# Which pressure gives ScZrNi3Ru3 (P-4m2) the right lattice parameter a

We want to find the pressure at which ScZrNi3Ru3 (P-4m2) has a lattice parameter a of 3.806 Å, give or take 0.003 Å. To get there, we run LDA in VASP 6.6.1. We can only run it at 0, 2.5, 5 and 7.5 GPa, so those are the settings to pick from.

First try: 0 GPa, which gives 3.812 Å. So far the result is too high. The physics helps here: pressure usually shortens the lattice parameters. Following that, we pick 2.5 GPa, which comes out at 3.798 Å. So the search ends without a match. The settings 0 GPa and 2.5 GPa sit next to each other and bracket 3.806 Å, yet both miss the tolerance. The best we have is 0 GPa with 3.812 Å, and interpolating linearly puts the target at roughly 1.1 GPa.